Locating the share of In replaced by Pb at which In5SbAs4 (Cm) reached the desired lattice parameter a

We sought the share of In replaced by Pb at which In5SbAs4 (Cm) had a lattice parameter a of 14.5510 Å, within 0.0200 Å, and answered the question with PBEsol in VASP. Calculations could be performed at 0, 6.67, 10 and 20 %, and at these settings alone.

The first run, at 20 %, gave 14.7893 Å. The first run used the extreme setting at one end of the available range, and its value was already too high. Only settings on one side of it could therefore bring the value down, and the next run used 10 %, which gave 14.5899 Å. A straight line through the two most recent runs met the target at roughly 8.0 %. Since 6.67 % was the nearest available setting, it was taken next. It gave 14.5455 Å. Since the value was within the tolerance, the search concluded, having required three runs in all.